Using HSEsol in VASP, we look for the share of Si replaced by Ge that brings the band gap of W2MoSi6 (C222) to 0.344 eV, within 0.020 eV. For the structures, we used geometries relaxed with PBE. Any answer must be taken from the settings that can actually be run, which are 0, 16.7, 50 and 100 %.

A first calculation at 100 % yields 0.000 eV.

With the first run at the end of the available range and its result too low, the search can only move one way. Next is 16.7 %, which gives 0.293 eV.

Drawing a straight line through the last two results puts the target at roughly 2 %. We therefore run at 0 %, the closest setting available, and get 0.351 eV.

This meets the target of 0.344 eV within the tolerance, so no further runs are needed.